For Nb2SeS3 (single layer), the biaxial strain in its plane is sought at which the film height equals 3.176 Å to within 0.005 Å. The runs use PBEsol in VASP 6.6.1. Calculations can be done at 0, +1.2, +2.4 and +4.8 % and at no other setting.

Starting at 0 %, the result is 3.280 Å.
A value that is too high at the outermost setting leaves a single direction open. The search therefore continues with +1.2 % and obtains 3.252 Å.
By a linear estimate from the last two runs, the target lies at about +4.5 %. The next run is at +4.8 %, the nearest available setting, and gives 3.178 Å.
The result lies close enough to 3.176 Å, so the search stops after three runs.